For ZrHfNbVO8 (I-4), the pressure giving a change in volume per atom of -2.50 % (within 0.10 %) is determined by a series of r2SCAN runs in VASP 6.6.1. Calculations are available for 1.5, 3, 4.5 and 6 GPa only.

At 4.5 GPa, the first run yields -2.19 %. The value is too high. Since one run does not show which way to go, a second run is made at 6 GPa, giving -2.88 %. No setting meets the target. The neighbouring settings 4.5 GPa and 6 GPa give results on either side of -2.50 %, but neither lies within the tolerance. The closer of the two is 4.5 GPa, with -2.19 %. Linear interpolation between them reaches the target at about 5.2 GPa.